### Screening crystals that contain indium for a target minimum direct gap

I am looking for a crystal among 15 crystals that contain indium whose minimum direct gap is 1.57 eV, give or take 0.10 eV. Each candidate is calculated separately with HSE06@PBE in GPAW 26.7.0. Structural relaxation was done separately, with r2SCAN, before the calculations reported here.

For each candidate I already have the mean atomic mass:

| candidate | structure | mean atomic mass (u) |
|---|---|---|
| In2O3 | R-3 | 55.53 |
| SrIn2Se4 | Cccm | 90.45 |
| YGaIn2N4 | Cm | 55.54 |
| GaIn5P6 | P3m1 | 69.14 |
| In2HgS4 | I-4 | 79.78 |
| In2ICl | P4/mmm | 98.00 |
| Ga2InBP4 | P3m1 | 48.62 |
| In2O3 | Ia-3 | 55.53 |
| Al3Ga2InN6 | Pm | 34.94 |
| Ga2InP3 | I-4m2 | 57.86 |
| AlInHgTe2S2 | C2 | 94.53 |
| CaZrIn2O6 | R32 | 45.69 |
| AlGa2InP4 | Cm | 50.64 |
| InTlB2O6 | R-3 | 43.68 |
| InTlTe2 | I4/mcm | 143.60 |

Earlier results for crystals that contain indium show that those with a higher mean atomic mass mostly have a smaller minimum direct gap. This relation guides the choice among the candidates. Starting with SrIn2Se4, I obtain a minimum direct gap of 2.61 eV. The value lies above the target, which points to a higher mean atomic mass. The next candidate is InTlTe2, with 143.60 u, and it yields 1.10 eV. Below the target, so next comes In2ICl, whose mean atomic mass is lower at 98.00 u. It gives 1.27 eV. The value lies below the target, which points to a lower mean atomic mass. The next candidate is AlInHgTe2S2, with 94.53 u, and it yields 1.51 eV. This is the crystal I was looking for, so the search ends here.